Among 12 sheets that contain cadmium, we look for an ionisation energy of 7.337 eV, within 0.070 eV. The ionisation energy of each candidate is calculated in turn, with PBE+D3(BJ) in GPAW 26.7.0.

The following table gives the band gap for each candidate, as obtained in earlier calculations.

```
candidate,form,band gap (eV)
TiCdCl6,single layer,2.025
CdHgCl4,2 layers,2.651
MgCdCl4,3 layers,4.009
CdCl2,2 layers,3.735
MgCdI4,4 layers,2.275
ZnCdCl4,3 layers,3.841
CdGeI4,single layer,1.990
CdBiClO2,single layer,3.164
CdI2,"parallel, I over Cd",2.235
CdF2,"parallel, F over Cd",3.450
CaCdBr4,3 layers,3.180
HfCdCl6,single layer,3.703
```

We can use what is known about sheets that contain cadmium. In earlier results, those with a larger band gap mostly had a higher ionisation energy, and we choose the next candidate accordingly.

The first candidate is ZnCdCl4, and its ionisation energy comes out as 7.826 eV. Too high. We therefore choose CaCdBr4, with a smaller band gap of 3.180 eV, and obtain 7.341 eV. This result agrees with 7.337 eV within the tolerance, and the search ends with this crystal after two runs.